The task is to find, among 12 crystals that contain indium, a crystal with an effective electron mass of 0.44 mₑ, within 0.01 mₑ. We calculate the effective electron mass for one candidate after another, with r2SCAN in the unnamed code.

Earlier calculations provide the band gap of every candidate, which we collect here.

```
candidate       structure  band gap (eV)
ScAlInN3               Cc           2.81
GaIn2B3P3N3          P31m           0.31
Al5Ga6InSb9As3         Cm           0.62
GaIn2Ag3S6           C2/m           1.38
GaIn5P6              P31m           1.18
Ba2InSbO6          P4/mmm           0.44
Y4InN5               R-3m           1.11
Sc2InN3              Immm           1.55
GaInBN3              P3m1           1.23
AlGa2In3N6           P3m1           0.54
In2Pb3O5F2         I4/mmm           2.29
GaInS3           P6_3/mmc           0.34
```

Among crystals that contain indium, a larger band gap has mostly gone together with a larger effective electron mass in earlier results. This helps us decide which candidate to try next.

The first candidate is GaInBN3, and its effective electron mass comes out as 0.18 mₑ.

That lies below the target, so we look for a larger band gap. The choice is ScAlInN3, whose band gap is 2.81 eV, and the result is 0.44 mₑ.

With this, the target of 0.44 mₑ is met, and the search among the crystals ends.